For 13 crystals that contain arsenic, the question is which one has a minimum direct gap of 1.101 eV, give or take 0.050 eV. The minimum direct gap of each candidate is calculated in turn with LDA in Quantum ESPRESSO. The geometries come from an earlier relaxation with r2SCAN.

Already available for all candidates is the mean atomic mass, given in this table.

| candidate | structure | mean atomic mass (u) |
|---|---|---|
| B3SbAs2 | Imm2 | 50.67 |
| Al5As4P | Imm2 | 46.56 |
| Al3Ga2As5 | R3m | 59.50 |
| Al4AsP3 | Pm | 34.47 |
| AlGa5As2P4 | P3m1 | 54.11 |
| Al3GaIn2As3P3 | Cm | 58.17 |
| CoAsS | Pca2_1 | 55.30 |
| SrAs2C | R-3m | 62.37 |
| B5As2P3 | R3m | 29.68 |
| GaAlAs2 | P-4m2 | 61.64 |
| Tl3AsSe3 | R3m | 132.14 |
| GaAlAs2 | I-42d | 61.64 |
| Ag3AsO3 | R3c | 63.79 |

Earlier results for crystals that contain arsenic show that those with a higher mean atomic mass mostly have a smaller minimum direct gap. This guides the choice of candidates.

Starting with Al3Ga2As5, the calculation gives 0.818 eV.

Since the value is below the target, a candidate with a lower mean atomic mass is chosen: Al5As4P, at 46.56 u. Its result is 1.318 eV.

A linear estimate from the last two results gives a mean atomic mass of about 52.18 u. With 50.67 u, B3SbAs2 is the closest of the remaining crystals, and it yields 1.357 eV.

Contrary to the rule of thumb, B3SbAs2 took the value further from the target. Clearly mean atomic mass does not decide everything, and the search continues. With the result too high, CoAsS follows, having a higher mean atomic mass of 55.30 u. It gives 1.113 eV.

That makes it the crystal sought, and the search stops after four runs.